We need the strain along [010] under uniaxial stress that brings the transverse strain of Mg2PN3 (Cmc2_1) to 0.4 %, within 0.1 %. Runs are made with PET-OMAD-S in UPET 0.3.1. Results can be obtained only for -2.4, -1.2, +1.2 and +2.4 %.

We begin at +2.4 % and get -0.8 %. Current result: too low. From physics, a crystal that is stretched in one direction usually shrinks across it. So the search moves to -1.2 %. Result: 0.4 %. This falls within the tolerance, and the search is done.